From 13 crystals of three elements, a crystal with an effective hole mass of 0.47 mₑ, within 0.03 mₑ, is to be found. Candidates are calculated singly with PBEsol+D3 in SIESTA. From previous calculations, the band gap is available for each candidate. These values are given below.

```
candidate                  band gap (eV)
In2HgSe4 (I-4)                       0.5
Mg4TeSe3 (P-43m)                     2.2
MgCd2S3 (P3m1)                       1.7
SnSeS (P3m1)                         0.5
SrCaO4 (I422)                        2.5
MgSn3O4 (Amm2)                       0.7
MgSn3O4 (I4mm)                       1.2
Al4AsP3 (P-43m)                      1.1
LaAlSe3 (R-3c)                       0.7
In3Se2S (Cm)                         0.4
GaCuTe2 (I-42d)                      0.5
CaSiO3 (cubic perovskite)            3.8
Zn4S3O (Cm)                          0.8
```

For crystals of three elements, earlier calculations indicate that the effective hole mass is mostly larger where the band gap is larger. Candidates are selected with this in mind.

For Zn4S3O, the first candidate, the effective hole mass comes out as 0.40 mₑ. Since the value is too low, Al4AsP3 is calculated next for its larger band gap of 1.1 eV. The result is 0.31 mₑ. The value for Al4AsP3 departs from the target despite the rule of thumb, indicating that the band gap is not decisive by itself. The search proceeds. Since the value is too low, MgCd2S3 is calculated next for its larger band gap of 1.7 eV. The result is 0.41 mₑ. A straight line through the last two results puts the target at a band gap of about 2.1 eV. Mg4TeSe3 comes nearest among those left (2.2 eV) and gives 0.47 mₑ. With four runs made in total, this crystal is identified as the one sought.